Search over pressure for the target density of Co3Cu5 (P-6m2)

This entry tracks a search for the pressure that brings the density of Co3Cu5 (P-6m2) to 8.582 g/cm³, within 0.030 g/cm³, using MEAM calculations in LAMMPS. Calculations are available only at the following settings: 0, 4, 8 and 12 GPa.

At 0 GPa, the starting point, the result is 7.938 g/cm³. The value so far is too low. Since pressure raises the density, the next setting to try is 4 GPa, which gives 8.167 g/cm³. A straight line through the last two runs reaches the target at about 11.2 GPa. The nearest available setting is 12 GPa, which gives 8.568 g/cm³. That is close enough to the target of 8.582 g/cm³, and the search ends.